**How we set the transverse strain of InAgTeS (I2_12_12_1) by changing the strain along [100] under uniaxial stress**

We wanted to find the strain along [100] under uniaxial stress at which InAgTeS (I2_12_12_1) had a transverse strain of -0.830 %, give or take 0.080 %. For that we ran PET-MAD-S 1.6+D3(BJ) in UPET. Only the settings -2, -1, +1 and +2 % are admissible for the calculations.

Our first try was at -2 %, which came out at 0.791 %. At this point the value was too high. We knew that a crystal that is stretched in one direction usually shrinks across it, so we moved to +1 %, which gave -0.407 %. Joining the last two results with a straight line pointed to about +2.1 % for the target. The run at +2 %, the nearest available setting, gave -0.802 %. That was within the tolerance, so we stopped there.